The task is to find the strain along [11-20] under uniaxial stress at which Al2AsP (P3m1) has a minimum direct gap of 2.16 eV. A deviation of 0.01 eV is allowed. Each run is a calculation with PBE, done in CP2K. All structures were first relaxed. This was done with LDA. Only the following settings can be computed: 0, +0.5, +1 and +1.5 %.

The first setting is 0 %. The value there is 2.28 eV. Since the first run sits at the end of the range and gives a value that is too high, only one direction is open. We try +1 %. This gives 2.21 eV.

The last two runs define a straight line. On it, the target lies at roughly +1.71 %. The closest setting we can use is +1.5 %, which gives 2.16 eV. The target of 2.16 eV is reached within the tolerance. The search ends after three runs.